## A hunt through crystals of space group P3m1 that contain nickel for a given density

Among 11 crystals of space group P3m1 that contain nickel, we seek one whose density is 5.8 g/cm³, within 0.2 g/cm³. Calculations with PET-OMat-S in UPET 0.3.1 check the candidates one at a time.

Here are the candidates with their mean atomic mass, which is already known.

```
candidate  mean atomic mass (u)
NiPtIr2                  159.55
Fe2NiAg                   69.56
NiPd                      82.56
Fe2NiPt                   91.37
InNi3AgBi                101.29
NiCuSn3                   95.67
FeCoNi9Pt                 69.84
Co10NiCu                  59.30
NiCuAg                    76.70
Ni2RhRu                   80.34
Al2GaNi2                  48.21
```

For crystals of space group P3m1 that contain nickel, earlier results point one way. When the mean atomic mass is higher, the density is mostly higher too. That helps decide which candidate to try.

1. We start with Ni2RhRu. The result is 10.6 g/cm³.
2. The result is above the target. We turn to a crystal with a lower mean atomic mass: Al2GaNi2, at 48.21 u. Its result is 5.8 g/cm³.

That is close enough to 5.8 g/cm³. The search among the crystals ends here.